# Screening crystals with the spinel structure that contain sulfur for a chosen density

Target: a density of 3.7 g/cm³ (tolerance 0.1 g/cm³) among 9 crystals with the spinel structure that contain sulfur. I run SevenNet-l3i5 in SevenNet 0.13.0 on one candidate after another. The mean atomic mass of each candidate, known before the search:

| candidate | mean atomic mass (u) |
|---|---|
| Lu2HgS4 | 97 |
| Mn2CdS4 | 50 |
| Mn2NiS4 | 42 |
| Cr2FeS4 | 41 |
| Cr2CdS4 | 49 |
| Lu2MgS4 | 72 |
| Ti2FeS4 | 40 |
| ZnIn2S4 | 60 |
| Mn2ZnS4 | 43 |

In earlier results for crystals with the spinel structure that contain sulfur, mean atomic masses and densities mostly rise together, a higher mean atomic mass with a higher density. That guides which candidate I try.

For Mn2NiS4, the first candidate, the density is 4.4 g/cm³.

Since the value is too high, I pick Ti2FeS4, whose mean atomic mass is lower at 40 u. Result: 3.7 g/cm³.

This crystal meets the target of 3.7 g/cm³, and the search is over.